### Crystals that contain oxygen screened for a wanted maximum zone-centre phonon frequency without LO shift

This section identifies which of 10 crystals that contain oxygen has a maximum zone-centre phonon frequency without LO shift of 958 cm⁻¹, within 9 cm⁻¹. We calculated candidates one by one with PBEsol in SIESTA. We list below the mean nearest-neighbour distance of each candidate. The values come from earlier calculations.

| candidate | structure | mean nearest-neighbour distance (Å) |
|---|---|---|
| Re2MoSeO12 | P4mm | 1.7867 |
| Na2WO4 | spinel | 1.9634 |
| LiTaO3 | R3c | 1.9381 |
| SrZr2PbO6 | Fm-3m | 2.2414 |
| AlGaAu2O4 | R-3m | 1.9988 |
| La2MgHfO6 | R-3 | 2.1225 |
| Ca2ZnWO6 | I4/m | 2.0290 |
| Nb2O5 | C2/m | 1.8634 |
| VO2 | P4_2/mnm | 1.9072 |
| TaAlGe2O6 | P4/mmm | 2.0174 |

For crystals that contain oxygen, earlier results show that the maximum zone-centre phonon frequency without LO shift is mostly lower where the mean nearest-neighbour distance is larger. The search made use of this. We began with LiTaO3, which gives 906 cm⁻¹. To raise the result, we chose Nb2O5, whose mean nearest-neighbour distance is smaller (1.8634 Å). This gives 956 cm⁻¹. Its value matches 958 cm⁻¹ within the tolerance, so this crystal is the one we looked for.